We want to find the pressure at which GaAlP2 (P3m1) has a density of 3.383 g/cm³, give or take 0.010 g/cm³. To find it, we run PBEsol in VASP. The set of possible runs is limited to 0, 2, 4 and 8 GPa.

At 2 GPa, the first calculation comes out at 3.320 g/cm³. The value so far is too low. We know that pressure raises the density, so the next setting should lie on the side that corrects this. That points to 4 GPa, which gives 3.388 g/cm³. That is within the tolerance, so the search ends here, after two runs. For exactly 3.383 g/cm³, interpolation between the runs gives a setting of about 3.85 GPa.